We look for a crystal among 13 crystals of space group P-6m2 with a mean nearest-neighbour distance of 2.144 Å. A deviation of up to 0.030 Å is accepted. Each candidate is calculated separately with UPET at the PET-OMat-S level. The mean atomic mass is already known for every candidate. It is listed below.

```
candidate   mean atomic mass (u)
Ni2SbAs                    78.52
CoRu2Mo                    89.26
BaV2PbSe6                  92.02
Cr4AlSnC2                  47.21
TaSbS2                     91.71
TiGa2Ag                    73.80
SrCdP                      77.00
RbAl6Au4                   94.11
Nb4VC2N3                   48.86
Mn2CoRuGe2                 69.19
NdFeAgSi3                  65.37
YBe2BrN2                   35.81
NiPd2RuGe2                 86.31
```

We pick candidates using earlier results for crystals of space group P-6m2. In that group, mean atomic masses and mean nearest-neighbour distances mostly rise together.

The search begins with RbAl6Au4, which gives 2.741 Å.

Too high. We move to a lower mean atomic mass and try Nb4VC2N3 (48.86 u). The result is 2.210 Å.

The last two results suggest, by a straight line, a mean atomic mass of about 43.24 u. Among those left, Cr4AlSnC2 is nearest with 47.21 u. It yields 2.176 Å.

The result is above the target. The next candidate should have a lower mean atomic mass. We take YBe2BrN2, whose mean atomic mass is 35.81 u, and get 2.043 Å.

Status: finished, no crystal found. From the results and the search rule, the wanted crystal would need a mean atomic mass from 35.81 u to 47.21 u. No remaining candidate has a mean atomic mass in that span. The closest value was the one for Cr4AlSnC2, at 2.176 Å.